The candidates are 14 crystals that contain thallium. The goal is a maximum zone-centre phonon frequency without LO shift of 761.13 cm⁻¹, within 20.00 cm⁻¹. We calculate the maximum zone-centre phonon frequency without LO shift of one candidate after another, with PBEsol in VASP 6.6.1.

Earlier calculations give the mean nearest-neighbour distance of each candidate. The table lists them.

```
candidate,mean nearest-neighbour distance (Å)
Tl3AsSe3 (R3m),2.7187
TlCuSe2 (I-42d),2.4674
TlI (rock salt),3.4424
Tl2CuAuO2 (C2/m),2.0837
TlCu2Se2 (I4/mmm),2.6172
BaMg2Tl (Heusler),3.3037
LiTl2Bi (Heusler),3.2885
LuTl3 (Cu3Au type),3.2835
TlPI4 (Cmmm),2.8535
TlAgI2 (P4/mmm),3.3458
HfTlCu3Se4 (P-43m),2.5390
TlCuO (Cmme),2.0476
KTlO2 (R-3m),2.4199
RbTlO (P4/nmm),2.3165
```

Earlier results for crystals that contain thallium show that a larger mean nearest-neighbour distance mostly goes with a lower maximum zone-centre phonon frequency without LO shift. We use this to choose. We begin with KTlO2 and get 415.13 cm⁻¹. Below the target. The next candidate, TlCuO, has a smaller mean nearest-neighbour distance of 2.0476 Å. It gives 760.80 cm⁻¹. This crystal matches the target. The search ends.